In this part we want to find the pressure at which the volume per atom of BN (P-6m2) reaches 8.35 Å³, within 0.05 Å³. To answer this we ran calculations with rev-vdW-DF2 in Quantum ESPRESSO 7.5. The calculations could be done at 0, 1.5, 3 and 6 GPa only.

We started at 1.5 GPa and got 8.58 Å³. Our current value is too high. From physics we expect that pressure lowers the volume per atom. Following that, we chose 6 GPa, and it gave 7.99 Å³. Drawing a straight line through the last two results puts the target near 3.3 GPa, so we ran the closest available setting, 3 GPa, and got 8.34 Å³. This is close enough to 8.35 Å³, and we are done after three runs.

Below is a table of all the runs mentioned above, kept in the order in which they were run.

```
pressure (GPa)  volume per atom (Å³)
1.5                             8.58
6                               7.99
3                               8.34
```